The question for ZrHfSe4 (P-4m2) is which pressure puts its lattice parameter c at 6.555 Å, allowing 0.006 Å either way. We find out with PET-OMAD-S calculations in UPET 0.3.1. Calculations were possible only at 0, 1, 2 and 3 GPa.

Starting with 0 GPa, we get 6.664 Å. The value so far is too high. Since pressure usually shortens the lattice parameters, the next setting should lie on the side that corrects this, so we try 1 GPa, which gives 6.623 Å.

From the last two runs, a linear estimate gives about 2.7 GPa. We take the nearest available setting, 3 GPa, and obtain 6.552 Å. Since the result now agrees with the target within the tolerance, no further runs are needed.